Which of 11 crystals with the wurtzite structure has a volume per atom of 27.0 Å³, within 0.9 Å³? The search answers this by calculating one candidate at a time with PBE in CP2K. The candidates and their known mean atomic mass are listed below.

| candidate | mean atomic mass (u) |
|---|---|
| GaSb | 96 |
| LiF | 13 |
| InBi | 162 |
| LiBr | 43 |
| VN | 32 |
| InP | 73 |
| LiI | 67 |
| GeC | 42 |
| LiCl | 21 |
| BP | 21 |
| SiGe | 50 |

Among crystals with the wurtzite structure, a higher mean atomic mass mostly goes with a larger volume per atom. The search uses this to pick candidates.

GaSb is calculated first. It gives 30.3 Å³.

This is above the target. The next crystal is InP, whose mean atomic mass of 73 u is lower. It gives 26.6 Å³.

The target of 27.0 Å³ is reached within the tolerance. This crystal is the answer, found after two runs.